**On the choice of biaxial strain in the (001) plane for a specified Fermi velocity in TaSF2 (P4/mmm)**

We determine the biaxial strain in the (001) plane for which the Fermi velocity of TaSF2 (P4/mmm) comes to 5.20 ×10⁵ m/s, within 0.03 ×10⁵ m/s, by a sequence of calculations with PBEsol in GPAW. At settings other than -1, 0, +1 and +2 %, no runs could be done.

A first run is made at -1 %. It gives 5.36 ×10⁵ m/s.

The first run was made at one end of the available range of settings, and its value was too high. Only settings on one side therefore remain, and the next run, at 0 %, gives 5.18 ×10⁵ m/s. The deviation from the target is now within the tolerance, and the search is concluded.